# Finding the share of Ge replaced by Sn that gives SiGe3O8 (C2/m) the wanted density

We want the share of Ge replaced by Sn at which SiGe3O8 (C2/m) has a density of 5.830 g/cm³, within 0.040 g/cm³. The calculations for this are done with r2SCAN+D3(BJ) in the unnamed code. We can only run the calculations at the following settings: 0, 33.3, 66.7 and 100 %. Values in between are not available.

We start at 66.7 % and get 6.378 g/cm³.

Too high. To see which way the value moves, we need a second run, this time at 100 %. It gives 6.554 g/cm³.

That moved the value away from the target. So we turn around and try 0 %, which gives 5.851 g/cm³.

We have hit the target of 5.830 g/cm³ closely enough, so no more runs are needed. In total the search took three runs.